**Determination of the strain along [0001] under uniaxial stress at which MgSiO3 (R-3) attains a specified minimum optical phonon frequency**

The aim is to find the strain along [0001] under uniaxial stress at which MgSiO3 (R-3) has a minimum optical phonon frequency of 288.7 cm⁻¹, to within 1.0 cm⁻¹. Calculations were performed with PBEsol using VASP. Results exist for the settings -2, -1, 0, +1 and +2 % only. Intermediate settings were not computed.

At 0 %, the initial calculation yields 282.5 cm⁻¹. This is below the target. Since one run does not show which direction to take, a second run is made at -2 %, giving 294.9 cm⁻¹. From the last two points, a linear estimate puts the target at roughly -1.0 %. The nearest setting is -1 %, where the result is 289.0 cm⁻¹. As the result falls within the tolerance, the search is complete.